Finding the biaxial strain in the (100) plane that gives Cd4Te3Se (Cm) its target in-plane stress

This part of the work searches over biaxial strain in the (100) plane for Cd4Te3Se (Cm) until its in-plane stress matches 1.25 GPa to within 0.20 GPa, using PBE calculations in GPAW. The available settings are -2.4, -1.2, +1.2 and +2.4 %, and nothing in between can be run.

The first run, at −2.4 %, gives −1.75 GPa. Our current value is too low, and more stretching needs more tensile stress. That tells us which side to search, so the next setting was −1.2 %, giving −0.85 GPa. A linear estimate from the last two runs points to about +1.6 %. The nearest available setting is +1.2 %, and it gives 0.80 GPa. The linear estimate from the two most recent runs is about +1.9 %, so we went to the nearest available setting, +2.4 %. That gives 1.55 GPa. We have run out of settings to try. +1.2 % and +2.4 % sit next to each other and their results straddle 1.25 GPa, but neither is close enough. The better of the two is +2.4 %, giving 1.55 GPa. A linear estimate places the target near +1.9 %.